Using SevenNet-0 in SevenNet 0.13.0, we look for the strain along [001] under uniaxial stress at which TiSiN2O (Cc) reaches a transverse strain of 0.26 %, allowing a deviation of 0.03 %. Runs exist for -1, -0.5, +0.5 and +1 % and for no other settings, so the question has to be answered on this grid.

At +1 %, the starting point, the result is −0.26 %. As a crystal that is stretched in one direction usually shrinks across it, and the present value is too low, the search moves towards −0.5 %. With this setting we obtain 0.13 %. The linear estimate from the last two runs is about −1.00 %. The nearest available setting is −1 %, and there the value is 0.26 %. This agrees with the target within the tolerance, which concludes the search.